There are 15 crystals that contain hafnium to choose from, and the one wanted has a volume per atom of 23.50 Å³, to within 0.30 Å³. Its volume per atom is found by calculations with PET-OMAD-S in UPET 0.3.1, done for one candidate after another. Each candidate's mean atomic mass is known in advance and appears in the table below.

| candidate | mean atomic mass (u) |
|---|---|
| KLaHfTiO6 (F-43m) | 50.04 |
| SrHfB4C4 (P4/m) | 35.74 |
| HfTiW2O8 (Cmm2) | 60.17 |
| HfTi3 (P-6m2) | 80.52 |
| Hf5Te4 (I4/m) | 155.87 |
| HfTaVC2 (R3m) | 86.88 |
| Hf2CN (Cm) | 95.75 |
| Hf4AlC3 (P6_3/mmc) | 97.12 |
| Zr3Hf4N7 (R-3m) | 77.55 |
| HfW2Mo3N6 (P-3m1) | 76.51 |
| Hf2CS (P6_3/mmc) | 100.26 |
| Hf2TiN3 (P2_1/m) | 74.48 |
| HfTiB2 (Pmn2_1) | 61.99 |
| HfTiN2 (P4/mmm) | 63.59 |
| HfTiSi4N8 (Pm) | 32.20 |

For crystals that contain hafnium, previous calculations suggest that a higher mean atomic mass usually goes together with a larger volume per atom. The search made use of this trend.

HfTi3 is calculated first, with a result of 18.02 Å³.

This is too low, so the next candidate has a higher mean atomic mass: Hf2CS, with 100.26 u. It gives 14.49 Å³.

The result for Hf2CS does not follow the rule of thumb and lies further from the target. This means that other things besides the mean atomic mass play a part, and the search goes on. Since the result is below the target, a crystal with a higher mean atomic mass is chosen next. This is Hf5Te4, whose mean atomic mass is 155.87 u, and it gives 23.42 Å³.

This result is close enough to the target of 23.50 Å³, so the search ends with this crystal after three runs.